A search among crystals with the half-Heusler structure for a prescribed Debye temperature

Which of 10 crystals with the half-Heusler structure has a Debye temperature of 187.7 K, within 7.0 K? The candidates are calculated one by one with MACE-MPA-0 in MACE. Earlier calculations provide the mean nearest-neighbour distance for each candidate, as given in the following table.

| candidate | mean nearest-neighbour distance (Å) |
|---|---|
| ZnGaAu | 2.66 |
| HfPtSi | 2.64 |
| YPdSn | 2.90 |
| PtRhSi | 2.45 |
| CaLiBi | 3.11 |
| IrMoSi | 2.54 |
| LiTbPb | 2.88 |
| LiInGe | 2.76 |
| CoMoSi | 2.41 |
| GdAuSn | 2.94 |

The choice is guided by earlier results for crystals with the half-Heusler structure, in which those with a larger mean nearest-neighbour distance mostly have a lower Debye temperature.

For HfPtSi, the first candidate, the calculated Debye temperature is 290.4 K.

With the value too high, LiTbPb is chosen next for its larger mean nearest-neighbour distance of 2.88 Å. Its result is 224.3 K.

A straight line through the last two results puts the target at a mean nearest-neighbour distance of about 3.01 Å. Of the remaining candidates, GdAuSn comes nearest (2.94 Å), and it gives 213.8 K.

A straight line through the last two results puts the target at a mean nearest-neighbour distance of about 3.09 Å. Of those left, CaLiBi comes nearest (3.11 Å), and it gives 182.9 K.

The result matches the target of 187.7 K, so this is the crystal that was looked for.